Which biaxial strain in the (11-20) plane gives TaNbN2 (P-3m1) a volume per atom of 10.924 Å³? We accept results within 0.010 Å³. The calculations use VASP with r2SCAN. Only a fixed set of settings can be used. These are -0.75, 0, +0.75 and +1.5 %.

We start at 0 %. The result is 10.829 Å³.

With the value too low, and knowing that stretching a crystal usually gives it more volume, we choose +0.75 %. This run gives 10.924 Å³.

That is within the tolerance, so the search stops here.